The question is which of 10 crystals of space group Imm2 has a maximum zone-centre phonon frequency without LO shift of 633.2 cm⁻¹, within 10.0 cm⁻¹. The maximum zone-centre phonon frequency without LO shift is calculated for one candidate at a time with PBEsol in the unnamed code.

From earlier calculations, the bulk modulus of each candidate is already known:

| candidate | bulk modulus (GPa) |
|---|---|
| Al5Sb2As3 | 63.34 |
| Al2Ga2InP5 | 81.68 |
| Ga5AsP4 | 81.59 |
| Cu2GeTeS2 | 74.95 |
| In5Sb3As2 | 47.03 |
| Be4HgSe4S | 75.49 |
| In5AsP4 | 64.41 |
| Al5AsP4 | 83.83 |
| AlGa4Bi5 | 42.10 |
| Ti2RuMoN2 | 259.48 |

For crystals of space group Imm2, earlier results show that the maximum zone-centre phonon frequency without LO shift is mostly higher where the bulk modulus is higher, so the search follows that trend.

The first candidate is Al5Sb2As3, and its maximum zone-centre phonon frequency without LO shift comes out at 351.2 cm⁻¹.

The value falls short, so the next choice is Ti2RuMoN2, whose bulk modulus of 259.48 GPa is higher. Its result is 630.1 cm⁻¹.

That matches the target of 633.2 cm⁻¹, and the search ends after two runs.